Here is how I searched the 11 sheets that contain iodine for one with an ionisation energy of 6.23 eV, to within 0.07 eV. Each ionisation energy was calculated separately with PBE+D3(BJ) in GPAW.

Earlier calculations give the mean nearest-neighbour distance for every candidate, and I have collected these in the following table.

| candidate | form | mean nearest-neighbour distance (Å) |
|---|---|---|
| AlCuI4 | single layer | 2.7624 |
| BiSbI6 | 2 layers | 3.0438 |
| Cd2AsI | single layer | 2.6796 |
| MgI2 | 2 layers | 2.9152 |
| SnPbI6 | 2 layers | 2.9445 |
| PbI2 | 2 layers | 3.2405 |
| SbAsI6 | single layer | 2.8999 |
| CrI2 | single layer | 2.7410 |
| AsI3 | single layer | 2.8715 |
| NaGeI3 | single layer | 2.8074 |
| HgI2 | 2 layers | 2.8447 |

Since earlier results for sheets that contain iodine show that a larger mean nearest-neighbour distance mostly comes with a higher ionisation energy, I let this guide the choice.

To begin with I took CrI2, which gave 4.44 eV.

Since the result was below the target, I moved to BiSbI6, with a larger mean nearest-neighbour distance of 3.0438 Å, and got 6.11 eV.

Being too low, the result pointed to a crystal with a larger mean nearest-neighbour distance. That was PbI2, at 3.2405 Å, with a result of 6.24 eV.

This is therefore the crystal the search was meant to find, reached after three runs.